The minimum optical phonon frequency of TiSiC2 (R3m) is to reach 169.66 cm⁻¹ within 1.00 cm⁻¹. The biaxial strain in the (0001) plane needed is found by calculations with r2SCAN in the unnamed code. The available settings are limited to -2, -1, 0, +1 and +2 %.

Starting at 0 %, the result is 180.48 cm⁻¹. The value is too high, and the direction is not yet known. A second run at -2 % gives 169.95 cm⁻¹. That matches 169.66 cm⁻¹ within tolerance, and the search stops here, after two runs.